## Pressure and the lattice parameter b of Se (C2/m)

The task is to find the pressure that brings the lattice parameter b of Se (C2/m) to 3.722 Å. A deviation of up to 0.006 Å is accepted. We use r2SCAN in VASP. The available settings are 0, 1.5, 3, 4.5 and 6 GPa. No others can be used.

At 0 GPa, the first run yields 3.813 Å. A value that is too high calls for a change of setting. Since pressure usually shortens the lattice parameters, the change went toward 3 GPa. This gave 3.753 Å.

The last two runs define a straight line. It meets the target near 4.6 GPa. The nearest setting we can use is 4.5 GPa, which gives 3.725 Å. The value falls within the tolerance. The search took three runs in all.